### Finding the biaxial strain in the (0001) plane that gives TaNbN2 (P-6) a chosen mean nearest-neighbour distance

The question is which biaxial strain in the (0001) plane brings the mean nearest-neighbour distance of TaNbN2 (P-6) to 2.097 Å, within 0.001 Å. Calculations with PBE in VASP answer it. Runs are possible only at -2.4, -1.6, -0.8 and 0 %.

The first run, at -2.4 %, gives 2.068 Å.

The value so far is too low. It is known that stretching a crystal usually moves its atoms apart. This points to -0.8 %. The run there gave 2.086 Å.

A straight line through the last two results points to roughly +0.18 %. The next run uses 0 %, the nearest setting. It yields 2.096 Å.

This meets the target of 2.097 Å within the tolerance. The search stops after three runs.